## Finding the biaxial strain in the (001) plane that gives Ni2Cu3 (C2/m) a chosen strain normal to the plane

The question here is at which biaxial strain in the (001) plane the strain normal to the plane of Ni2Cu3 (C2/m) reaches 1.4 %, to within 0.3 %. We answer it with EAM calculations in LAMMPS 22 Jul 2025. Runs were not possible at arbitrary settings. We could use -2.4, -1.2, +1.2 and +2.4 % and no others.

A first run at -2.4 % returns 2.6 %. The result so far is too high. Since a crystal that is stretched in a plane usually gets thinner across it, the next setting should lie on the side that corrects this, so we ran -1.2 %, which gave 1.3 %. That is close enough to the target of 1.4 %, and no further runs were needed. In total the search took two runs. To reach 1.4 % exactly, one would need about -1.29 %, as interpolation between the runs shows.